Task: set the pressure so that the lattice parameter a of Ta4NbVN6 (P-6) is 5.13 Å, within 0.01 Å. Method: r2SCAN. Program: VASP 6.6.1. The available settings are 0, 2.5, 5 and 7.5 GPa. No other setting can be run.

At 0 GPa, the first run gives 5.17 Å.

Result so far: too high. From physics, pressure usually shortens the lattice parameters. The search therefore continues with 2.5 GPa, which gives 5.16 Å.

The last step went the right way, but not far enough. The next run is at 5 GPa. It gives 5.15 Å.

Not far enough yet. Going further, to 7.5 GPa, gives 5.13 Å.

This is close enough. The search stops.